For 11 crystals that contain zirconium, the question is which one reaches a mean nearest-neighbour distance of 2.0497 Å within 0.0300 Å. One candidate after another is calculated with PBE, using the unnamed plane-wave code. Listed below is the mean atomic mass of each candidate, known before the search.

```
candidate               mean atomic mass (u)
LiYZr2O6 (Amm2)                        37.43
Zr2HfNbO8 (Amm2)                       48.49
Ba3ZrRu2O9 (P-3m1)                     56.62
ZrHf2SnSe8 (R3m)                       99.89
ZrSn2N4 (Pm)                           54.95
ZrSiSnC (P3m1)                         62.51
ZrSnTe (P4/nmm)                       112.51
ZrCuSi2 (P4/nmm)                       52.73
ZrNbCN (P4mm)                          52.54
Zr2TiSe6 (Immm)                        78.24
Ba4ZrHfPb2O12 (P4/mmm)                 71.27
```

Previous results show a trend within crystals that contain zirconium: a higher mean atomic mass mostly goes with a larger mean nearest-neighbour distance. The search uses this to choose.

Calculation begins with ZrHf2SnSe8, which gives 2.7484 Å. This is too high, so a crystal with a lower mean atomic mass comes next: ZrNbCN, whose mean atomic mass is 52.54 u. It gives 2.2448 Å. The value is above the target. Moving to a lower mean atomic mass, the search turns to LiYZr2O6 (37.43 u), which gives 2.0142 Å. The last two results, on a straight line, point to a mean atomic mass near 39.76 u. Among the candidates not yet calculated, Zr2HfNbO8 (48.49 u) lies nearest and gives 2.0568 Å. The result matches the target of 2.0497 Å within the tolerance, so this is the crystal that was looked for.